### A screen of crystals that contain manganese for a chosen maximum atomic spin moment

To find which of 16 crystals that contain manganese reaches a maximum atomic spin moment of 3.5 μB within 0.1 μB, the candidates are calculated in turn with optB86b-vdW in VASP.

The table below lists the mean nearest-neighbour distance of each candidate, taken from earlier calculations.

| candidate | structure | mean nearest-neighbour distance (Å) |
|---|---|---|
| Mn3Al | I4/mmm | 2.5408 |
| Mn3GaCo3Pb | P4mm | 2.5123 |
| MnPd | CsCl type | 2.6765 |
| MnNi2Si | Heusler | 2.4495 |
| MnPd | P4/mmm | 2.6871 |
| Mn2Ni | P4/nmm | 2.4396 |
| Mn2Co | Fmmm | 2.3824 |
| MnCo5Pt2 | I4/mmm | 2.5721 |
| MnGaPd2 | Heusler | 2.6576 |
| MnGaPt | P6_3/mmc | 2.5598 |
| MnNiPdPt | Pmmm | 2.6520 |
| Mn2CoPt | P4/mmm | 2.5457 |
| Mn3CdTe4 | P-3m1 | 2.8775 |
| MnZn | CsCl type | 2.5644 |
| MnAu2 | I4/mmm | 2.7557 |
| MnFeCo6 | P4/mmm | 2.4476 |

The choice of candidates is guided by earlier results for crystals that contain manganese: there, a larger mean nearest-neighbour distance mostly comes with a larger maximum atomic spin moment. The search begins with MnGaPt, which gives 3.3 μB. Since the value is too low, a candidate with a larger mean nearest-neighbour distance is chosen next. This is MnCo5Pt2, whose mean nearest-neighbour distance is 2.5721 Å, and its result is 2.9 μB. The calculation for MnCo5Pt2 did not follow the rule of thumb and moved away from the target. This means the mean nearest-neighbour distance does not account for everything, and further candidates are tried. Because the value is too low, the search turns to MnGaPd2, which has a larger mean nearest-neighbour distance (2.6576 Å). The calculation gives 3.7 μB. By a straight line through the two latest results, the target lies near a mean nearest-neighbour distance of 2.6362 Å. So next is MnNiPdPt, at 2.6520 Å: 3.6 μB. That meets the target of 3.5 μB within the tolerance, and the search stops after four runs.